Mean nearest-neighbour distance across crystals of space group I-4: a targeted search

Target: a mean nearest-neighbour distance of 2.446 Å ± 0.040 Å. Candidates: 12 crystals of space group I-4. Method: PET-OMat-S, UPET, one candidate per run.

For each candidate the mean atomic mass is known in advance. The table gives these values.

```
candidate   mean atomic mass (u)
BeCu2GeSe4                  65.6
Cd2SiGeAs4                  78.2
TlFeAg2S4                   75.5
HfSn5N8                     63.1
SiGeO4                      27.5
BeSO4                       17.5
Al2CdSe4                    68.9
MgSi2GeP4                   34.6
Si9Ge                       32.5
ZnCdNi4O8                   38.6
ZrGe5Pb4                   128.3
BPO4                        17.6
```

Earlier work on crystals of space group I-4 shows that a higher mean atomic mass is mostly found together with a larger mean nearest-neighbour distance, and this is used to direct the search.

The calculation of TlFeAg2S4, as first candidate, yields 2.373 Å. Below target. Next: Cd2SiGeAs4, higher mean atomic mass (78.2 u). Result: 2.478 Å. This crystal is therefore the one sought, and no further candidates are examined.